The question is at which strain along [110] under uniaxial stress the band gap of C (diamond) reaches 4.241 eV, to within 0.006 eV. We answer it by calculation with r2SCAN in the unnamed plane-wave code. It is worth stating the constraint explicitly: the only settings available for runs are -1.5, -1, -0.5 and 0 %.

At -1 %, the starting point, the result is 4.285 eV. We are too high, but one run does not show which direction lowers the value. A second run at -0.5 % gives 4.325 eV. If we draw a straight line through the last two points, it meets the target near -1.55 %. We take -1.5 %, the closest setting we have, and obtain 4.244 eV. That meets the tolerance, and we can stop after three runs.

For reference, all of these runs are collected here in the order they were carried out.

| strain (%) | band gap (eV) |
|---|---|
| -1 | 4.285 |
| -0.5 | 4.325 |
| -1.5 | 4.244 |